## Search among crystals of the WC type for a specified elastic constant C11

The question is which of 14 crystals of the WC type has an elastic constant C11 of 548 GPa, within 20 GPa. Candidates were calculated one after another with PBEsol using Quantum ESPRESSO 7.5. The candidates are listed below together with their volume per atom, as determined in earlier calculations.

```
candidate  volume per atom (Å³)
LiPt                     13.421
ZrTe                     23.410
WC                       10.297
WP                       14.252
NbS                      15.144
HfSe                     18.775
LiMg                     20.939
IrRu                     13.682
VN                        8.334
YTe                      28.346
AlCu                     13.187
NbAs                     17.180
ZrSe                     19.409
TaC                      11.306
```

Among crystals of the WC type, a larger volume per atom has been found in earlier results to go mostly with a lower elastic constant C11, and the choice of candidates was guided accordingly. The first candidate is HfSe, whose elastic constant C11 was calculated as 208 GPa. This result is too low, so a candidate with a smaller volume per atom was taken next: TaC, with a volume per atom of 11.306 Å³. It gave 537 GPa. Since the result corresponds to the target of 548 GPa, this crystal was taken as the one sought.